For AlGaAsN (P3m1) we set out to find the biaxial strain in the (0001) plane at which its in-plane stress reaches -1.82 GPa, within 0.20 GPa, by calculation with SevenNet-l3i5 in SevenNet. The set of settings we were able to run comprises -2, -1, +1 and +2 % and nothing else.

Our starting point was +1 %, where the calculation gave 1.12 GPa. The value obtained so far was too high, and since more stretching needs more tensile stress, the search moved to -2 %, which gave -1.91 GPa. Since this is within the tolerance, the search was complete. By interpolation between the runs, exactly -1.82 GPa corresponds to a setting of about -1.91 %.